The goal is a density of states near the Fermi level of 0.510 states/eV per atom for Al2Ni (Immm), give or take 0.010 states/eV per atom. The question is what thickness of a film with (001) faces gets there. We use PBE calculations in GPAW to find out. Runs were possible at a fixed set of settings only. These were 4, 8, 12 and 16 Å.

We start at 16 Å. The result is 0.478 states/eV per atom. The search began at an extreme setting. The result came out too low. Only settings on one side can raise it, so 8 Å is next. The new value is 0.559 states/eV per atom. One result is above the target and the other below, at 8 Å and 16 Å. A run at 12 Å, in between, gives 0.512 states/eV per atom. That is within the tolerance, and the search ends.

Below is a list of every run, from first to last.

| thickness (Å) | DOS within 0.2 eV of the Fermi level (states/eV per atom) |
|---|---|
| 16 | 0.478 |
| 8 | 0.559 |
| 12 | 0.512 |